Which of 12 crystals that contain sodium has a band gap of 0.97 eV, within 0.20 eV? The band gap is calculated for one candidate at a time with PBEsol in the unnamed code. The table lists the mean nearest-neighbour distance of every candidate, taken from earlier calculations.

| candidate | mean nearest-neighbour distance (Å) |
|---|---|
| NaSb (P6_3/mmc) | 2.965 |
| NaInSe2 (R-3m) | 2.822 |
| Na2Li2AgBr2Cl3 (Imm2) | 2.683 |
| Na4Mg4Sb3P (Cm) | 2.794 |
| Na3SbSe4 (I-43m) | 2.705 |
| NaLi5CdBr8 (Immm) | 2.731 |
| NaSb (P2_1/c) | 3.034 |
| NaSbTe2 (P4/mmm) | 3.052 |
| Na2H3 (R-3c) | 2.219 |
| Na3LiAgBr2Cl3 (Imm2) | 2.747 |
| NaLi3Nb4O12 (C2) | 1.942 |
| Na3LiC2O6 (Cm) | 1.611 |

In earlier results for crystals that contain sodium, the band gap is mostly smaller when the mean nearest-neighbour distance is larger. This is used to choose the next candidate.

The first candidate is NaSb (P6_3/mmc), with a calculated band gap of 0.00 eV. The result falls short of the target. Next is a crystal with a smaller mean nearest-neighbour distance, Na2Li2AgBr2Cl3 (2.683 Å), which gives 2.83 eV. A linear estimate from the last two results gives a mean nearest-neighbour distance of about 2.868 Å. The closest remaining candidate is NaInSe2 (2.822 Å), which yields 1.02 eV. This meets the target: NaInSe2, with 1.02 eV.